Task: find which of 14 films that contain zinc has a surface energy of 0.74 J/m², within 0.03 J/m². Surface energy is calculated one candidate at a time with HSE06 in the unnamed code.

The mean nearest-neighbour distance of each candidate is known from earlier calculations and is listed below.

```
candidate         crystal structure    film  mean nearest-neighbour distance (Å)
ZnCd2Hg2S5(010)                  Cm   8.1 Å                                 2.41
ZnCd4Te4Se(100)               I-4m2   9.0 Å                                 2.69
Mg2ZnCdSe4(100)               I-42m   8.9 Å                                 2.44
Sr2ZnBiP(010)                P2_1/m   8.9 Å                                 2.60
Mg2ZnCd2S5(100)                Imm2   4.0 Å                                 2.35
MgZn2N2(10-11)                P-3m1   5.1 Å                                 2.07
LaZnPO(101)                  P4/nmm  10.9 Å                                 2.35
ZnTe(11-20)                  P6_422   7.1 Å                                 2.61
Zn4BeTe2Se3(100)               Imm2   4.0 Å                                 2.37
Ba2ZnAsN(010)                P2_1/m   8.3 Å                                 2.24
MgZnTe2(110)                  I-42d  20.0 Å                                 2.68
ZnInAsSe(11-20)                 R3m   8.3 Å                                 2.49
Zn2GaNO2(100)                Cmc2_1   9.6 Å                                 1.91
ZnSe(11-20)                     R3m   6.0 Å                                 2.41
```

For films that contain zinc, earlier results link a larger mean nearest-neighbour distance to a lower surface energy in most cases. This trend guides which candidate comes next. The search starts with Mg2ZnCdSe4(100): surface energy is 1.09 J/m². MgZnTe2(110) follows, chosen for its larger mean nearest-neighbour distance of 2.68 Å. Result: 0.31 J/m². Linear estimate: mean nearest-neighbour distance near 2.55 Å. The nearest remaining candidate, Sr2ZnBiP(010) at 2.60 Å, gives 0.75 J/m². This is close enough to 0.74 J/m². The crystal sought has been found after three runs.